### Adjusting the minimum direct gap of Mg2ZnO3 (I4/mmm) by varying the biaxial strain in the (001) plane

Which biaxial strain in the (001) plane brings the minimum direct gap of Mg2ZnO3 (I4/mmm) to 3.37 eV, within 0.01 eV, was established by successive PBEsol calculations with VASP. Only the settings -0.75, 0, +0.75 and +1.5 % can be examined, as the runs are restricted to these values.

Starting at +1.5 %, the calculation gives 3.20 eV. With the first run placed at one end of the range of settings and its result too low, the remaining candidates all lay on one side, and the following run, at +0.75 %, gave 3.26 eV.

Drawing a straight line through the last two points suggests a setting of about -0.63 %. The calculation at -0.75 %, the nearest possible value, gives 3.37 eV. This is close enough to the target of 3.37 eV, and the search ended after three runs.

All runs mentioned in the preceding account are summarized below in their original order.

<table>
<tr><th>strain (%)</th><th>minimum direct gap (eV)</th></tr>
<tr><td>1.5</td><td>3.20</td></tr>
<tr><td>0.75</td><td>3.26</td></tr>
<tr><td>-0.75</td><td>3.37</td></tr>
</table>